# Search among crystals of three elements for a given effective hole mass

One candidate at a time, PBEsol calculations in Quantum ESPRESSO 7.5 give the effective hole mass of 12 crystals of three elements, until one reaches 2.29 mₑ within 0.08 mₑ.

Each candidate's minimum direct gap, as obtained in earlier calculations, is given in the table.

```
candidate  structure  minimum direct gap (eV)
AlGa2N3         Immm                     1.38
Li2GeN2       I4/mmm                     2.14
BPSe4            I-4                     1.48
CdAl2O4         Cmcm                     2.87
SrZn2P2        P-3m1                     0.90
CsKCl2          Cmcm                     4.57
NaReO4        I4_1/a                     3.66
ScInN2        Pmc2_1                     2.21
Tl2IBr        P4/mmm                     1.47
Y3NbO7          Cmcm                     2.98
ZnBeS2          P3m1                     3.15
Cs2TeCl6       Fm-3m                     2.77
```

Among crystals of three elements, a larger minimum direct gap has mostly gone with a larger effective hole mass in earlier results. The search uses this as a guide.

We start with ZnBeS2, which gives 0.55 mₑ. Too low, so we move to a larger minimum direct gap: CsKCl2, with 4.57 eV, gives 2.25 mₑ. The result meets the target of 2.29 mₑ within tolerance, and the search ends with this crystal after two runs.